### Finding the strain along [110] under uniaxial stress that gives Ca3Ga2Cl2O5 (I4/mmm) the wanted volume per atom

The question is at which strain along [110] under uniaxial stress the volume per atom of Ca3Ga2Cl2O5 (I4/mmm) comes to 13.997 Å³, within 0.009 Å³. It is settled by SevenNet-0+D3(BJ) calculations run in SevenNet 0.13.0. We can run at -2, -1, 0, +1 and +2 %, nothing in between.

At −1 % the result is 13.971 Å³.
Next run: 0 %, chosen because the value is too low and stretching a crystal usually gives it more volume. It gives 14.018 Å³.
The target of 13.997 Å³ is bracketed by −1 % and 0 %, adjacent settings whose results both fall outside the tolerance. The nearer one is 0 % (14.018 Å³). By straight-line interpolation the target would be reached at about −0.4 %.